There are 8 films that contain rhodium to choose from, and the one wanted has a net spin moment per atom of 0.66 μB, to within 0.05 μB. Its net spin moment per atom is found by calculations with PBE in the unnamed plane-wave code, done for one candidate after another. The mean nearest-neighbour distance of each candidate is already known from earlier calculations and is listed in the table below.

```
candidate	crystal structure	film	mean nearest-neighbour distance (Å)
CuPdRh(0001)	–	14 Å, Cu at the surface	2.65
Co2Pt3Rh(101)	P4/mmm	7.9 Å	2.56
Al2CoRh(110)	P4/mmm	6.2 Å	2.49
Co3Ag2Rh(11-20)	–	8 Å, Rh at the surface	2.50
Co4NiRh2(100)	Imm2	3.9 Å	2.39
Co4Ni2Rh(11-20)	R3m	5.1 Å	2.40
PdPtRh(0001)	–	14 Å, Pt at the surface	2.74
CoRh(10-10)	R-3m	6.1 Å	2.50
```

Among films that contain rhodium, the net spin moment per atom has mostly been found to decrease as the mean nearest-neighbour distance becomes larger in earlier results, so this helped decide which candidate to try next.

Starting with Co3Ag2Rh(11-20), the net spin moment per atom comes out as 1.10 μB. The result lies above the target, so Co2Pt3Rh(101) is tried next, as its mean nearest-neighbour distance is larger (2.56 Å). It gives 0.97 μB. A straight line through the two latest results points to a mean nearest-neighbour distance near 2.70 Å. The remaining candidate closest to this is PdPtRh(0001) (2.74 Å). The calculation yields 0.10 μB. The last two results give a straight line. The target lies at a mean nearest-neighbour distance of about 2.62 Å. Of the candidates left, CuPdRh(0001) is closest (2.65 Å). It gives 0.28 μB. At this point the search has to end. The results so far, read together with the rule we followed, point to a mean nearest-neighbour distance somewhere between 2.56 Å and 2.65 Å, but there is no candidate left to try in that interval. Of the four runs, the one for Co2Pt3Rh(101) came nearest, giving 0.97 μB.